The task is to find, among 12 crystals that contain barium, a crystal with a formation energy of -2.2659 eV/atom within 0.0900 eV/atom. We use PBEsol in GPAW 26.7.0 and treat the candidates one by one. Earlier calculations give the volume per atom of each candidate, as the following table lists.

<table>
<tr><th>candidate</th><th>volume per atom (Å³)</th></tr>
<tr><td>BaCaSn2O6 (P4/mmm)</td><td>13.46</td></tr>
<tr><td>BaCaHfSnO6 (I-4)</td><td>13.46</td></tr>
<tr><td>BaSrCeSnO6 (Pmmm)</td><td>15.36</td></tr>
<tr><td>BaLaAl2Si2 (P6/mmm)</td><td>25.15</td></tr>
<tr><td>BaTe3 (P-42_1m)</td><td>33.01</td></tr>
<tr><td>Ba2Li2CS (P-6m2)</td><td>21.39</td></tr>
<tr><td>BaAgTeF (P4/nmm)</td><td>23.99</td></tr>
<tr><td>BaLu2Ti (P-6m2)</td><td>28.08</td></tr>
<tr><td>BaSeO4 (F-43m)</td><td>18.08</td></tr>
<tr><td>BaAl9FeNi (P-6m2)</td><td>17.82</td></tr>
<tr><td>Ba3BiN (P6_3/mmc)</td><td>33.16</td></tr>
<tr><td>BaNaCeAsO6 (F-43m)</td><td>13.52</td></tr>
</table>

Among crystals that contain barium, a larger volume per atom mostly goes with a higher formation energy, as earlier results show. The search uses this relation to choose its candidates.

1. We take BaTe3 first and obtain a formation energy of -0.9044 eV/atom.
2. Too high a value calls for a smaller volume per atom. With 23.99 Å³, BaAgTeF fits, and its calculation yields -1.9625 eV/atom.
3. The last two results, joined by a straight line, point to a volume per atom of about 21.40 Å³. Of the candidates left, Ba2Li2CS (21.39 Å³) comes closest, and its calculation returns -0.3872 eV/atom.
4. Here Ba2Li2CS departs from the expected trend and moves away from the target, so more than the volume per atom matters. The search continues. We are above the target and move to BaCaSn2O6, whose volume per atom of 13.46 Å³ is smaller. This gives -2.2384 eV/atom.

The result meets the target of -2.2659 eV/atom, so this crystal is the one sought.